I look for the pressure that gives YGaIn2N4 (Pm) an effective hole mass of 1.87 mₑ, within 0.01 mₑ. Method: PBEsol, run in Quantum ESPRESSO. The available settings are 0, 1.5, 3 and 6 GPa, and nothing in between.

I start at 0 GPa. It gives 1.93 mₑ. I started at one end of the available settings and the value was too high. Every remaining setting lies on one side. With 3 GPa the value is 1.83 mₑ.

The last two points, joined by a straight line, put the target near 1.8 GPa. Closest available: 1.5 GPa. It gives 1.88 mₑ. This is close enough to 1.87 mₑ. The search ends after three runs.